A target surface energy among films that contain ruthenium

Which of 11 films that contain ruthenium has a surface energy of 0.910 J/m², within 0.070 J/m², is settled here by calculating the candidates one after another with PBEsol in Quantum ESPRESSO.

Listed in the following table is the mean nearest-neighbour distance of each candidate, as obtained in earlier calculations.

| candidate | crystal structure | film | mean nearest-neighbour distance (Å) |
|---|---|---|---|
| Al6Co2NiRu3(10-10) | P-3m1 | 7.1 Å | 2.4577 |
| NiPtRu2(010) | Cm | 4.0 Å | 2.4702 |
| Al2RuN3(010) | Pmmn | 4.2 Å | 1.9921 |
| AlCoNiRu(110) | F-43m | 4.1 Å | 2.4345 |
| RuWO4(010) | Cmmm | 3.4 Å | 1.9368 |
| SrRu2As2(100) | I4/mmm | 8.3 Å | 2.5596 |
| NiRuSi4(100) | C2/m | 6.2 Å | 2.3290 |
| NiRuSi2(110) | P4/mmm | 4.1 Å | 2.4003 |
| SrRuO3(100) | Pnma | 5.5 Å | 2.0195 |
| TaAlRu2(110) | Heusler | 6.5 Å | 2.5856 |
| Al2Ru(100) | I4/mmm | 9.4 Å | 2.5493 |

Among films that contain ruthenium, a larger mean nearest-neighbour distance has mostly gone with a higher surface energy in earlier results, and the choice of candidates follows this.

A first calculation for NiRuSi4(100) yields 1.416 J/m².

The result is too high, so the next candidate should have a smaller mean nearest-neighbour distance: SrRuO3(100), at 2.0195 Å, which gives 1.142 J/m².

Too high a result points to a smaller mean nearest-neighbour distance, and RuWO4(010), at 1.9368 Å, is calculated next, yielding 0.908 J/m².

Here the tolerance is met, and this crystal is the one that was looked for.